At which biaxial strain in the (001) plane does Hf2P3I3 (Pm) reach a minimum direct gap of 0.438 eV, to within 0.005 eV? This is settled by PBE+D3(BJ) calculations run in GPAW. We can run at -2, -1, 0, +1 and +2 %, with nothing in between.

The search starts at 0 %, which gives 0.454 eV. Above target so far. To find out which way to go, the next run is at -2 % and gives 0.489 eV. Drawing a straight line through the two latest results puts the target at about +0.9 %, so +1 % is used as the nearest available setting. Result: 0.435 eV. Close enough to 0.438 eV. Done after three runs.

For reference, here are the runs above in the sequence they were carried out.

| strain (%) | minimum direct gap (eV) |
|---|---|
| 0 | 0.454 |
| -2 | 0.489 |
| 1 | 0.435 |